At what biaxial strain in the (010) plane does Cu2AuPd6Sn3 (Pmmm) reach a density of 11.763 g/cm³, to within 0.010 g/cm³? I run PBEsol calculations in the unnamed code to answer that. Keep in mind that the setup allows -2.25, -1.5, -0.75 and 0 % and nothing else.

The first run, at -2.25 %, gives 11.920 g/cm³. So far the value comes out too high. I choose -1.5 % next because stretching a crystal usually lowers its density, and it gives 11.854 g/cm³. From the last two runs, a linear estimate gives about -0.47 %. The nearest available setting is -0.75 %, and there I get 11.794 g/cm³. Since the last step goes the right way without getting there, I try 0 %, further on, and get 11.743 g/cm³. Although 11.763 g/cm³ falls between the results for the neighbouring settings -0.75 % and 0 %, neither of them comes within the tolerance, so the search ends without a match. Of the two, 0 % comes closest with 11.743 g/cm³, and interpolating linearly between them puts the target near -0.29 %.

Here are all of those runs in one table, in the order I made them.

| strain (%) | density (g/cm³) |
|---|---|
| -2.25 | 11.920 |
| -1.5 | 11.854 |
| -0.75 | 11.794 |
| 0 | 11.743 |